ZrTi7N8 (C2/m): choice of biaxial strain in the (001) plane for a target strain normal to the plane

Question: which biaxial strain in the (001) plane brings the strain normal to the plane of ZrTi7N8 (C2/m) to −0.4 %, within 0.1 %? Method: PET-OMat-S in UPET. The settings that can be computed are -1, -0.5, +0.5 and +1 %.

At +1 %, the first result is −0.8 %. The value so far is too low. It is known that a crystal that is stretched in a plane usually gets thinner across it. The next setting is therefore +0.5 %. It gives −0.4 %. This lies close enough to the target of −0.4 %. The search stops after two runs.